**Finding the biaxial strain in the (001) plane at which MgSiO3 (Cmcm) reaches a target band gap**

Here the biaxial strain in the (001) plane is varied until the band gap of MgSiO3 (Cmcm) comes to 5.11 eV, allowing 0.03 eV either way. Each run is a PBEsol calculation in VASP. Of all the settings one might want, only -3, -2, -1 and 0 % can actually be computed.

The first run, at 0 %, gives 4.95 eV. The first run used a setting at one end of the range, and its value came out too low. That leaves only the settings on one side, so the next run uses −2 %. It gives 5.29 eV. Drawing a straight line through the last two points puts the target near −0.9 %. I used −1 %, the closest available setting, and got 5.12 eV. This result is close enough to 5.11 eV, and the search ends after three runs.